The band gap of InAlN2 (P3m1) as a function of strain along [0001] under uniaxial stress

This section locates, by PBE+SOC calculations in GPAW, the strain along [0001] under uniaxial stress for which the band gap of InAlN2 (P3m1) equals 0.698 eV within 0.010 eV. The crystal structures had been relaxed with PBE before these calculations. Calculations are available only at 0, +1, +2 and +3 %.

The calculation at +3 %, the starting point, gives 0.608 eV.

At the extreme setting the first result was too low, which leaves settings on one side only. The next run, at +2 %, gave 0.702 eV. This meets the target: at +2 %, the value is 0.702 eV.